### Adjusting biaxial strain in the (0001) plane to reach a target volume per atom in Al5InN6 (P3m1)

Goal: find the biaxial strain in the (0001) plane at which the volume per atom of Al5InN6 (P3m1) equals 10.908 Å³ to within 0.020 Å³. Method: PET-MAD-S 1.6 calculations in UPET. Runs can be done at -3, -2, -1 and 0 %, and at no other setting.

We start at 0 %. The result is 11.230 Å³.

At this point the result is too high. It is known that stretching a crystal usually gives it more volume. Applying this, the next setting is -2 %, and the run gives 10.903 Å³.

The value is close enough to the target of 10.908 Å³, so no further run is needed.

An interpolation between the runs places exactly 10.908 Å³ at about -1.97 %.